Finding the share of In replaced by Ga that gives AlIn2As3 (Pm) a desired band gap

We want to find the share of In replaced by Ga at which AlIn2As3 (Pm) has a band gap of 1.67 eV, to within 0.03 eV, using HSE06@PBE calculations in GPAW 26.7.0. All structures were first relaxed with r2SCAN and then used as they were. Calculations are available only at the following settings: 0, 25, 50, 75 and 100 %.

The first run, at 50 %, gives 1.18 eV. That falls short of the target. To learn which direction helps, we make a second run at 25 %, which gives 0.99 eV. Since that step took us further from the target, we turn round and try 75 %. It yields 1.36 eV. Since the last step helped but fell short, we take a further step to 100 %, which gives 1.66 eV. With that, the target is met within the tolerance, and the search ends.